Steering CdI2 (P-3m1) towards a target in-plane stress through the biaxial strain in the (0001) plane

At what biaxial strain in the (0001) plane does the in-plane stress of CdI2 (P-3m1) reach -0.920 GPa, to within 0.200 GPa? Calculations with PBE+D3(BJ) in Quantum ESPRESSO 7.5 answer the question. Only certain settings are open to the calculations here, namely -3, -1.5, +1.5 and +3 %.

The opening run is made at +3 % and returns 1.369 GPa.

Because more stretching needs more tensile stress, a value that is too high points towards +1.5 %. Running that setting yields 0.728 GPa.

On a straight line through the last two points, the target falls at about -2.4 %. The closest setting we can use is -3 %, and it yields -1.723 GPa.

Drawing a straight line through the two most recent results puts the target near -1.5 %. We run at -1.5 %, the closest setting on offer, and get -0.806 GPa.

Close enough to the target of -0.920 GPa, that result ends the search.